Using rev-vdW-DF2 in VASP, we calculate the minimum direct gap of 10 crystals of three elements one at a time until one reaches 2.51 eV, within 0.08 eV. We begin from the mean nearest-neighbour distances obtained in earlier calculations, shown for each candidate in the table that follows.

| candidate | mean nearest-neighbour distance (Å) |
|---|---|
| AlPS4 (I222) | 2.10 |
| AlGa2N3 (Cmcm) | 1.90 |
| LuTlSe2 (R-3m) | 2.94 |
| W2Te3Se (C2/m) | 2.64 |
| Sn3SO6 (P2_1/m) | 1.84 |
| Sn3SeS2 (C2/m) | 2.65 |
| W2TeSe3 (Pmn2_1) | 2.58 |
| GeSnS2 (Cmc2_1) | 2.48 |
| KScO2 (R-3m) | 2.29 |
| Cd2TeS (P-4m2) | 2.65 |

To decide which candidate to try, we rely on earlier results for crystals of three elements, in which those with a larger mean nearest-neighbour distance mostly have a smaller minimum direct gap. The search starts with W2TeSe3, for which the result is 1.01 eV. As this falls short, the next choice is AlPS4, whose mean nearest-neighbour distance of 2.10 Å is smaller, and its result is 2.46 eV. The search is thus finished after two runs, since this crystal is the one we set out to find.